### A target transverse speed of sound among crystals that contain neodymium

A transverse speed of sound of 1.72 km/s, within 0.08 km/s, is the target for a search among 12 crystals that contain neodymium. Each candidate is calculated in turn with MACE-MPA-0 in MACE 0.3.16.

Earlier calculations give the mean nearest-neighbour distance of every candidate, as listed in the following table.

```
candidate,structure,mean nearest-neighbour distance (Å)
NdMn6Si6,P6/mmm,2.4774
LaNd3Zr4O14,R-3m,2.1803
NdAlAu,P6_3/mmc,2.8687
LaNdS2,P4/mmm,2.9083
NaNdZr2O6,Fm-3m,2.2471
NaNdTa2O6,Fm-3m,2.1738
Na2LaNdO4,I-4m2,2.4226
NdS,rock salt,2.8768
LaNd,R-3m,3.7124
NdMn6SiGe5,P-6m2,2.5556
CsNdNi4As4,C2/m,2.5290
NdFe3B4,Pm,2.0019
```

Earlier results for crystals that contain neodymium show that those with a larger mean nearest-neighbour distance mostly have a lower transverse speed of sound. For crystals that contain neodymium, this is used to guide the choice. The transverse speed of sound of NaNdTa2O6, taken first, comes out as 2.79 km/s. As the last value lies above the target, NdAlAu, with a larger mean nearest-neighbour distance of 2.8687 Å, follows. It yields 1.92 km/s. A straight-line estimate through the last two results gives a mean nearest-neighbour distance of about 3.0284 Å. The nearest remaining candidate, LaNdS2 at 2.9083 Å, yields 2.59 km/s. A step away from the target is seen for LaNdS2, against the rule of thumb. The mean nearest-neighbour distance is thus not all that matters. The search is resumed. A larger mean nearest-neighbour distance is sought because the last value is too high. The candidate LaNd (3.7124 Å) is taken and gives 1.67 km/s. The target of 1.72 km/s is met, so this is the crystal that was looked for.